## Among crystals of three elements: a crystal with a specified volume per atom

The aim is to find, among 11 crystals of three elements, one with a volume per atom of 10.829 Å³, to within 0.600 Å³. The volume per atom is calculated with r2SCAN in VASP, one candidate at a time.

Each candidate's mean atomic mass is known in advance:

```
candidate  structure  mean atomic mass (u)
Co3NiSi4          R3                    43
La9Pd5Pt          P1                   132
VRh12Sb3       Im-3m                   103
Si5SnC2           Cm                    35
ScAlO3            Cm                    24
Mg5HgO6        P-6m2                    35
CuAsTe          Pnma                    89
NiRu2Si6      I4/mmm                    48
TiV3Co8        P-4m2                    56
Ta5VN3            Cm                   111
Zn7Se3S4         R3m                    59
```

The choice is guided by earlier results for crystals of three elements: where the mean atomic mass is higher, the volume per atom is mostly larger too.

The search starts with CuAsTe, which gives 24.738 Å³. As the value is above the target, ScAlO3 is chosen next for its lower mean atomic mass of 24 u. It yields 10.790 Å³. This crystal is the one sought, and the search ends.